Finding the pressure that gives B2TeS2 (I4_1md) a chosen lattice parameter c

Calculations with PBEsol in GPAW seek the pressure at which the lattice parameter c of B2TeS2 (I4_1md) equals 8.4652 Å, within 0.0080 Å. The possible settings are 0, 1.5, 3 and 4.5 GPa. Values between them were not calculated.

A first calculation at 0 GPa yields 8.6169 Å.

The result so far was too high. Since pressure usually shortens the lattice parameters, the next run used 1.5 GPa. It gave 8.5602 Å.

By a linear estimate, the target lies at about 4.0 GPa. The run is made at 4.5 GPa, the nearest possible setting. It yields 8.4618 Å.

This is within the tolerance, and the search ended.